**Matching a desired minimum optical phonon frequency within a set of crystals of space group P-3m1**

The task is to find, among 8 crystals of space group P-3m1, a crystal whose minimum optical phonon frequency is 90.64 cm⁻¹, allowing a deviation of 2.00 cm⁻¹. We calculate the candidates one after another with PBEsol in the unnamed code.

Before we begin, it is helpful to see the bulk modulus of each candidate. The values in the table come from earlier calculations.

| candidate | bulk modulus (GPa) |
|---|---|
| Ba3ZrSn2O9 | 156.1 |
| LaSc2N3 | 170.1 |
| Sc5InN6 | 207.9 |
| Cu3AuSn4 | 92.3 |
| CdPb2SeS2 | 64.5 |
| SnPb2S3 | 59.8 |
| Y3Mg2In | 51.7 |
| Ba3SeS2 | 44.3 |

Among crystals of space group P-3m1, a higher bulk modulus has mostly gone together with a higher minimum optical phonon frequency in earlier results. This helps us decide which candidate to try next.

The first candidate is CdPb2SeS2, with a calculated minimum optical phonon frequency of 50.75 cm⁻¹. The result lies below the target. We therefore turn to Sc5InN6, which has a higher bulk modulus of 207.9 GPa, and obtain 91.49 cm⁻¹. Since the value lies within the tolerance, this is the crystal we set out to find. In total the search required two runs.